### Crystals of two elements: identification of a crystal with a target mean nearest-neighbour distance

This section searches 12 crystals of two elements for a mean nearest-neighbour distance of 2.13 Å, within 0.03 Å. Calculations are done individually with GPAW 26.7.0, using PBEsol. The following table lists the candidates with their mean atomic masses, which are known beforehand.

```
candidate   structure  mean atomic mass (u)
PdSn             R-3m                112.56
CuP2           P2_1/c                 41.83
SnCl2            Pnma                 63.20
NbP           WC type                 61.94
CoNi           P4/mmm                 58.81
CoPd        NiAs type                 82.68
CoCu3      Cu3Au type                 62.39
Nb5Mo3            R32                 94.05
MnCo           P4/mmm                 56.94
MnF2         P4_2/mnm                 30.98
Bi2O3            Pccn                 93.19
HfTi          WC type                113.18
```

Earlier results for crystals of two elements show that those with a higher mean atomic mass mostly have a larger mean nearest-neighbour distance. This guides the choice of candidates. Starting with CoCu3, the result is 2.51 Å. Since the value is above the target, MnF2 is chosen next for its lower mean atomic mass of 30.98 u. It yields 2.11 Å. This meets the target of 2.13 Å, so the search ends with this crystal after two runs.